Target: elastic constant C12 of 52.45 GPa ± 3.00 GPa among 12 crystals of space group P-43m. Candidates are calculated one by one with PET-OMat-S in UPET. The candidates and their formation energies, as found in earlier calculations, are as follows.

```
candidate,formation energy (eV/atom)
Na3SrYSe4,-1.28
SiGe4Sn3,0.06
SiSn3C4,0.56
TiSi3Ge4,0.23
Si3SnC4,0.08
Hg4TeSe3,-0.18
Na3YMgSe4,-1.13
Si3Ge5,0.02
Mg3Ag2Te4,-0.59
Si7C,0.16
Zr4Co4Sb3As,-0.77
Si3P4,-0.12
```

For crystals of space group P-43m, earlier results link formation energy and elastic constant C12: where the formation energy is higher, the elastic constant C12 is mostly higher as well. This sets the order of the search. Run 1, Mg3Ag2Te4: 34.42 GPa. The result is too low. Moving to a higher formation energy, Hg4TeSe3 at −0.18 eV/atom gives 34.56 GPa. Below target. Next is TiSi3Ge4, with a higher formation energy of 0.23 eV/atom: 50.91 GPa. This crystal meets the target within the tolerance. The search stops here.